# Which strain along [11-20] under uniaxial stress brings MgZnO2 (P3m1) to the wanted volume per atom?

We calculate the volume per atom of MgZnO2 (P3m1) with PBEsol in VASP 6.6.1 at several values of the strain along [11-20] under uniaxial stress, and stop when it reaches 11.893 Å³ within 0.009 Å³. At present the workflow accepts just the settings -3, -1.5, 0, +1.5 and +3 %.

Our first run uses 0 % and returns 11.856 Å³. The result so far is too low. Since stretching a crystal usually gives it more volume, the search moves to +3 %, which gives 11.927 Å³. The last two runs define a straight line that meets the target at roughly +1.6 %. We take +1.5 %, the nearest available setting, and obtain 11.897 Å³. That meets the tolerance, and the search for 11.893 Å³ ends here.